## Pressure needed for a chosen lattice parameter c in Hf3TiO8 (I-42m)

The lattice parameter c of Hf3TiO8 (I-42m) should come to 10.04 Å, give or take 0.02 Å. We vary the pressure and compute the lattice parameter c with PBEsol in Quantum ESPRESSO. The search is limited to 0, 4, 8, 12 and 16 GPa. Runs at other settings are not possible.

We start at 0 GPa. The result is 10.33 Å.

The value so far is too high. Since pressure usually shortens the lattice parameters, the next setting is 8 GPa. It gives 10.16 Å.

The linear estimate is about 13.6 GPa. We use 12 GPa, the nearest setting, and obtain 10.09 Å.

A linear estimate from the last two runs points to about 14.9 GPa. We run the nearest setting, 16 GPa, and get 10.03 Å.

This is within the tolerance, so the search ends.

All runs described above are listed here in order.

```
pressure (GPa)	c (Å)
0	10.33
8	10.16
12	10.09
16	10.03
```